We look for the biaxial strain in the (0001) plane at which the strain normal to the plane of GeTe (R3m) reaches -1.0 %, within 0.2 %, and answer this with PW91 calculations in GPAW. We restrict the search to -2, -1, +1 and +2 %, since the setup allows runs at these settings only.

Our first run uses -1 % and returns 1.0 %. The last run leaves the value too high. It is known that a crystal that is stretched in a plane usually gets thinner across it. Accordingly, the next run takes +2 %, giving -1.9 %. By a linear estimate, the target lies at about +1.1 %. The run at +1 %, the nearest available setting, gives -1.0 %. That meets the tolerance, and the search for -1.0 % ends here.

We list the runs from this report in the table below, keeping the order in which they were made.

| strain (%) | normal strain (%) |
|---|---|
| -1 | 1.0 |
| 2 | -1.9 |
| 1 | -1.0 |